The target is a mean nearest-neighbour distance of 2.39 Å, with a tolerance of 0.02 Å. There are 13 crystals that contain sulfur to choose from. Each mean nearest-neighbour distance comes from an rVV10 calculation in the unnamed plane-wave code. Each candidate has a known mean atomic mass. These values are listed here.

\begin{tabular}{lr}
\hline
candidate & mean atomic mass (u) \\
\hline
Ga3InS4 (P3m1) & 57 \\
H6C14SN2OF2 (P-1) & 11 \\
WMoSeS3 (Pm) & 76 \\
Re2TeS3 (P3m1) & 99 \\
Pt2ReSnS8 (Cm) & 79 \\
GeSn2Sb6Te9S3 (Cm) & 109 \\
ZrSnTe2S2 (P-6m2) & 88 \\
GeSnS2 (Pmn2\_1) & 64 \\
Mn2SeS (P4mm) & 55 \\
SbAsS3 (C2/m) & 59 \\
GaInSeS2 (Cmc2\_1) & 66 \\
ReSnSe2S2 (Cm) & 88 \\
TaWSe3S (P3m1) & 106 \\
\hline
\end{tabular}

Candidates are chosen with one trend in mind. In earlier results for crystals that contain sulfur, those with a higher mean atomic mass mostly show a larger mean nearest-neighbour distance.

The first candidate is TaWSe3S. Its mean nearest-neighbour distance comes out as 2.56 Å. The result is above the target. The next candidate should have a lower mean atomic mass. That is Re2TeS3, at 99 u, which gives 2.48 Å. The value is too high. The next crystal, ZrSnTe2S2, has a lower mean atomic mass of 88 u. The result is 2.83 Å. This goes against the rule of thumb. ZrSnTe2S2 moved the result away from the target. Factors other than the mean atomic mass play a part. Since the result exceeds the target, the next candidate is SbAsS3, with a lower mean atomic mass of 59 u. Its result is 2.43 Å. The value exceeds the target. The search moves to a lower mean atomic mass. Ga3InS4 has 57 u and gives 2.42 Å. This lies above the target. Next is Mn2SeS, whose mean atomic mass is lower, at 55 u. Its result is 2.39 Å. This crystal meets the target. No further candidates were checked.